Looking through crystals that contain sodium for a crystal with a given band gap

Among 12 crystals that contain sodium, we look for a band gap of 4.60 eV, give or take 0.10 eV. The candidates are calculated one after another using AM05 in Quantum ESPRESSO 7.5. We took structures that had already been relaxed with r2SCAN.

The table below gives the known mean atomic mass of each candidate.

| candidate | structure | mean atomic mass (u) |
|---|---|---|
| NaLaHfTiO6 | F-43m | 48.4 |
| Na2BiSbO6 | R3 | 47.3 |
| NaNbO3 | Amm2 | 32.8 |
| NaAgO | I4/mmm | 49.0 |
| NaSn2As2 | R-3m | 82.1 |
| NaHfTiBiO6 | F-43m | 55.4 |
| NaCu4S4 | P-3m1 | 45.0 |
| NaGaTeSe | P4mm | 74.8 |
| NaAuRe2O8 | I-4 | 60.0 |
| NaYCo4O8 | F-43m | 34.0 |
| NaCNO | R3m | 16.3 |
| NaAgO | half-Heusler | 49.0 |

Earlier results for crystals that contain sodium show that those with a higher mean atomic mass mostly have a smaller band gap. We use this to guide the choice.

The search begins with NaCu4S4, which gives 0.00 eV.

That is too low, so the next candidate should have a lower mean atomic mass: NaCNO, with 16.3 u. It gives 4.60 eV.

This is close enough, so the search ends with this crystal after two runs.